A crystal of specified bulk modulus from crystals that contain lead

Which of 9 crystals that contain lead has a bulk modulus of 43.34 GPa, within 4.00 GPa? The bulk modulus is calculated with SevenNet-0 in SevenNet 0.13.0, one candidate at a time.

For each candidate, the volume per atom from earlier calculations is as follows.

| candidate | volume per atom (Å³) |
|---|---|
| SnPb3Te4 (P4/mmm) | 34.811 |
| Cd3PbTe4 (R3m) | 38.812 |
| La2Cu2PbO6 (I4/mmm) | 13.826 |
| Pb2SeS (P4/mmm) | 28.569 |
| PbSe (rock salt) | 30.122 |
| ScTaPb2O6 (Amm2) | 14.246 |
| CsTlPb2F6 (R3) | 22.549 |
| TiRuPb2O6 (Fm-3m) | 12.598 |
| Cd2Pb3Se5 (C2/m) | 27.510 |

In earlier results for crystals that contain lead, the bulk modulus is mostly lower where the volume per atom is larger. Candidates are chosen accordingly.

ScTaPb2O6 comes first and gives 100.96 GPa. The result is too high, so Cd2Pb3Se5 follows, with a larger volume per atom of 27.510 Å³. It yields 47.68 GPa. A straight line through the last two points calls for a volume per atom of about 28.590 Å³. Pb2SeS, whose volume per atom is 28.569 Å³, comes nearest and gives 46.51 GPa. With the result inside the tolerance of the target, this crystal is the one sought. The search took three runs.